Among 13 crystals that contain hydrogen, find one with an effective hole mass of 0.49 mₑ to within 0.06 mₑ. Each candidate needs its own PBEsol calculation in VASP.

We start from known values. Earlier calculations give the minimum direct gap listed here for each candidate.

```
candidate          minimum direct gap (eV)
ZnBe2H6 (C222)                         5.3
Zn2SiH2O5 (Imm2)                       3.4
KBe2BH2O3 (R32)                        4.9
Li3AlH6 (R-3)                          3.7
CaLiGeHO4 (P2_1)                       4.1
ScBiH6 (Fm-3m)                         1.8
LiTaNbHO6 (R3)                         3.2
AlH3 (R-3c)                            2.5
Mg3AsH3 (Pm-3m)                        2.2
TaNbH2O6 (R3)                          2.8
Cs2LiAlH6 (Fm-3m)                      2.7
Li3AuH4O4 (Cm)                         2.8
NaMgHI2 (P2/m)                         3.1
```

Among crystals that contain hydrogen, a larger minimum direct gap mostly goes with a larger effective hole mass. We use this to choose the next candidate.

The first candidate is CaLiGeHO4. Its effective hole mass comes out at 1.77 mₑ. The result is above the target. We move to Mg3AsH3, with a smaller minimum direct gap of 2.2 eV. Its result is 0.65 mₑ. The last two results, joined by a straight line, point to a minimum direct gap of roughly 1.9 eV. Next: ScBiH6 (1.8 eV), result 0.49 mₑ. ScBiH6 gives 0.49 mₑ, which meets the target of 0.49 mₑ. That took three runs.